The aim is to find the pressure that brings the volume per atom of LuTaO4 (P-4m2) to 10.343 Å³, within 0.040 Å³. Each run is a PBEsol calculation in VASP. For reference, the available settings are 0, 5, 10 and 15 GPa, and no others.

The search starts at 10 GPa, with a result of 10.553 Å³. The value so far is too high. Since pressure lowers the volume per atom, the next run moves to 15 GPa, which gives 10.346 Å³. With this, the target of 10.343 Å³ is reached within the tolerance, and no further runs are needed.